## Search over thickness of a film with (010) faces for a chosen band gap of Mg2ZnHgSe4 (Cm)

Calculations with PBEsol in SIESTA were used to find at which thickness of a film with (010) faces the band gap of Mg2ZnHgSe4 (Cm) came to 2.053 eV, within 0.040 eV. At no setting other than 4.2, 6.3, 8.4 and 10.5 Å was a run possible.

Starting at 4.2 Å, the calculation returned 2.646 eV. At the outermost setting, the first run had returned a value above the target. The search continued on the one remaining side with 8.4 Å, which gave 2.054 eV. This was within the tolerance, and the search ended.